The question is which share of Pb replaced by Ba brings the lattice parameter a of Pb2SO5 (C2/m) to 14.3056 Å, within 0.0200 Å. Calculations with PW91 in SIESTA 5.4.2 answer it. Runs are possible only at 0, 25, 50, 75 and 100 %.

At 0 %, the first result is 14.0900 Å. The first setting lay at the edge of the range. The resulting value was too low. The search could only continue in one direction. It continued with 50 %. The value there is 14.3065 Å. This is within the tolerance. The search ends.